# MoS2 (R3m): search over share of Mo replaced by W for a target maximum zone-centre vibration frequency

Calculations with PBE+D3(BJ) in VASP were used to find the share of Mo replaced by W that brought the maximum zone-centre vibration frequency of MoS2 (R3m) to 430 cm⁻¹, within 2 cm⁻¹. Runs were possible only at 0, 33.3, 66.7 and 100 %.

A first calculation at 66.7 % gave 446 cm⁻¹. Since the value was too high and one run gave no direction, the next run was placed at 0 %. Result: 463 cm⁻¹. The result moved away from the target, so the setting was changed to 100 %, on the other side. Result: 431 cm⁻¹. That met the target within the tolerance. The search was closed after three runs.